**Crystals with the cubic perovskite structure: finding a crystal by its minimum direct gap**

Among 12 crystals with the cubic perovskite structure, find one with a minimum direct gap of 2.53 eV to within 0.09 eV. Each candidate needs its own LDA (VWN) calculation in FLEUR MaX-R8.1. Before these calculations, each crystal structure had been relaxed with PBEsol. For each candidate we already have the mean atomic mass:

```
candidate  mean atomic mass (u)
CsPbI3                   144.16
MgTiO3                    24.03
LaAlO3                    42.78
LiSrH3                    19.52
SrTiO3                    36.70
PbTiO3                    60.61
HfSnO3                    69.04
YAlO3                     32.78
LiMgF3                    17.65
CsGeBr3                   89.05
BaLiH3                    29.46
CsSrH3                    44.71
```

Among crystals with the cubic perovskite structure, a higher mean atomic mass mostly goes with a smaller minimum direct gap. We use this to choose the next candidate. The first candidate is BaLiH3. Its minimum direct gap comes out at 2.41 eV. This is below the target. Next comes MgTiO3, whose mean atomic mass is lower: 24.03 u. It gives 2.16 eV. MgTiO3 does not follow the rule of thumb. Its result is further from the target. Other things besides the mean atomic mass matter, so we press on. A lower mean atomic mass should bring the value up. So we try LiMgF3, at 17.65 u. The result is 6.26 eV. A higher mean atomic mass should bring the value down. So we try LiSrH3, at 19.52 u. The result is 2.56 eV. That is the crystal we wanted. It took four runs.